# Finding which of the crystals of space group P31m reach a wanted effective electron mass

An effective electron mass of 0.11 mₑ, within 0.01 mₑ, is the target. The 11 candidates are crystals of space group P31m, and each is calculated individually with r2SCAN in VASP. The band gap of each candidate is known from earlier calculations. The following table lists these values.

| candidate | band gap (eV) |
|---|---|
| Zn6Te5O | 0.4 |
| AlIn2Si3C3N3 | 2.7 |
| Cd12Te2SeS9 | 0.6 |
| Zn6Te5Se | 1.6 |
| Al6As5N | 1.3 |
| Cd6Te5Se | 1.1 |
| Cs4Au6S5 | 2.6 |
| Cd12TeSe2S9 | 0.9 |
| Al3B3SbP2N3 | 0.9 |
| ZnCd5SeS5 | 1.6 |
| Al3Ga2BN6 | 3.9 |

Among crystals of space group P31m, a larger band gap mostly goes with a larger effective electron mass, as earlier results show. The search uses this to choose the next candidate.

ZnCd5SeS5 is calculated first. The result is 0.15 mₑ.

Since the result lies above the target, a crystal with a smaller band gap is taken next: Al6As5N, at 1.3 eV, which gives 0.17 mₑ.

The result for Al6As5N runs against the expected trend. Thus the band gap is not the only factor. Since the result is too high, Cd12TeSe2S9 is chosen next for its smaller band gap of 0.9 eV. It yields 0.13 mₑ.

A straight line through the last two results puts the target at a band gap of about 0.7 eV. Of the crystals left, Cd12Te2SeS9 comes nearest (0.6 eV) and gives 0.13 mₑ.

Since the result is too high, Zn6Te5O is chosen next for its smaller band gap of 0.4 eV. It yields 0.11 mₑ.

With this result, the target of 0.11 mₑ is met within the tolerance. The crystal sought has thus been found.